### Search among crystals of space group Cmmm for a chosen density

This entry searches 14 crystals of space group Cmmm for a density of 9.80 g/cm³, within 0.30 g/cm³. Each candidate is calculated in turn with PBEsol in Quantum ESPRESSO 7.5. Each candidate is listed below with its mean atomic mass, which is already known.

```json
[
  {"candidate": "ZrGe2SnO8", "mean atomic mass (u)": 40.3},
  {"candidate": "Al4NiCuPt2", "mean atomic mass (u)": 77.5},
  {"candidate": "TaNbMo2", "mean atomic mass (u)": 116.4},
  {"candidate": "TiRuS4", "mean atomic mass (u)": 46.2},
  {"candidate": "YCo4Ni", "mean atomic mass (u)": 63.9},
  {"candidate": "ScTi3N4", "mean atomic mass (u)": 30.6},
  {"candidate": "La4PdO8", "mean atomic mass (u)": 60.8},
  {"candidate": "NbFeO4", "mean atomic mass (u)": 35.5},
  {"candidate": "ZrHfO4", "mean atomic mass (u)": 55.6},
  {"candidate": "Hf3Nb2WN6", "mean atomic mass (u)": 82.4},
  {"candidate": "MgFeF4", "mean atomic mass (u)": 26.0},
  {"candidate": "TaAlCo", "mean atomic mass (u)": 89.0},
  {"candidate": "ZrHfCo4Si4", "mean atomic mass (u)": 61.8},
  {"candidate": "CaZn3Cu2", "mean atomic mass (u)": 60.6}
]
```

Among crystals of space group Cmmm, those with a higher mean atomic mass mostly have a higher density. The search uses this as a guide. First candidate: Hf3Nb2WN6, with a density of 12.64 g/cm³. Above the target. The search turns to ZrHfO4, whose mean atomic mass is 55.6 u, a lower value. Its result is 7.34 g/cm³. The last two points, joined by a straight line, reach the target near a mean atomic mass of 68.0 u. YCo4Ni is the nearest candidate left (63.9 u). It gives 8.07 g/cm³. Below the target. The search turns to Al4NiCuPt2, whose mean atomic mass is 77.5 u, a higher value. Its result is 9.68 g/cm³. This crystal is the one sought. The search ends.